The aim here is to find the strain along [001] under uniaxial stress at which SbNO (I2_12_12_1) attains a minimum direct gap of 1.873 eV, to within 0.004 eV. The minimum direct gap is computed with r2SCAN in the unnamed plane-wave code. It should be kept in mind that the calculations were restricted to -4.5, -3, -1.5 and 0 %.

The search opens with a run at -1.5 %, which gives 1.900 eV. The value lies above the target. Since one run alone cannot show the direction, we try 0 % next and obtain 1.923 eV. A straight line through the last two runs reaches the target at about -3.3 %. The nearest available setting is -3 %, which gives 1.873 eV. That result is close enough to the target, so no further runs are needed. In total the search took three runs.